Here's the question: at which biaxial strain in the (110) plane does the volume per atom of Mg3CdO4 (Pm-3m) reach 10.48 Å³, to within 0.02 Å³? We answer it with PBEsol calculations in Quantum ESPRESSO 7.5. Our options for the calculation are -1, 0, +1 and +2 %. Any answer has to be one of these.

Our first run is at +1 %, and it returns 10.78 Å³. So far the result is too high. We know that stretching a crystal usually gives it more volume. That points us to 0 %, which comes out at 10.63 Å³. A straight line through the last two runs hits the target at about -1.0 %. The nearest available setting is -1 %, and there we get 10.49 Å³. Here the result is inside the tolerance, and the search is done after three runs.